**Screening crystals that contain barium by minimum direct gap**

Among 12 crystals that contain barium, I looked for one with a minimum direct gap of 3.73 eV, within 0.20 eV. I calculated the minimum direct gap with HSE06@PBE in GPAW 26.7.0, one candidate at a time. All structures come from an earlier relaxation with PBEsol, and I used them as they were.

I already had the mean atomic mass of each candidate. The list follows.

```
candidate   structure  mean atomic mass (u)
BaSrW2O8          I-4                  60.1
BaHgTe2          R-3m                 148.3
Ba2CaTeO6        I4/m                  53.8
Ba2SiO4          Pnma                  52.4
BaCaGa4O8        Imm2                  41.7
BaCO3             R32                  39.5
Ba3SrNb2O9      P-3m1                  55.3
BaHgSe2          R-3m                 124.0
BaO          P6_3/mmc                  76.7
BaNa2S2         P-3m1                  49.5
BaPTe3         P2_1/c                 110.2
BaO2           I4/mmm                  56.4
```

Among crystals that contain barium, the earlier calculations mostly pair a higher mean atomic mass with a smaller minimum direct gap. I applied this rule only to crystals that contain barium when choosing the next candidate.

I calculated BaHgSe2 first. The result was 3.33 eV. The value lies below the target, so I went on to BaPTe3, whose mean atomic mass is lower (110.2 u). It gave 1.67 eV. The result for BaPTe3 moved away from the target, against the rule of thumb, so the mean atomic mass is not all that counts here. I carried on with the search regardless. To bring the value up, I turned to a crystal with a lower mean atomic mass. That was BaSrW2O8, at 60.1 u, which gave 6.29 eV. The last two results place the target at a mean atomic mass of about 87.9 u on a straight line. Nearest among the remaining crystals is BaO (76.7 u), which gave 3.62 eV. Since this result is within the tolerance, I stopped here. This is the crystal the search was for.